**An ionisation energy to order: picking from sheets that contain sulfur**

The search covers 9 sheets that contain sulfur, looking for one with an ionisation energy of 5.703 eV, within 0.050 eV. Each candidate is calculated separately with PBE0@PBE in GPAW. These calculations start from structures that had already been relaxed with rev-vdW-DF2. The following table lists the band gap of the candidates, known from earlier calculations.

| candidate | form | band gap (eV) |
|---|---|---|
| GeSnSeS | 2 layers | 1.91 |
| GeS | 4 layers | 2.56 |
| WS2 | 5 layers | 2.26 |
| PtSnS4 | single layer | 2.75 |
| SnPS3 | single layer | 2.98 |
| ZrSeS | 2 layers | 2.18 |
| MoS2 | 2 layers | 2.54 |
| W2SeS3 | 4 layers | 2.19 |
| WMoS4 | single layer | 3.00 |

Among sheets that contain sulfur, a larger band gap has mostly gone with a higher ionisation energy in earlier results, and the search uses this to pick candidates. First up is W2SeS3, which gives 5.374 eV. That is too low, so the next candidate should have a larger band gap: WS2, at 2.26 eV. It gives 5.731 eV. The value lies within the tolerance, which makes this crystal the answer to the search.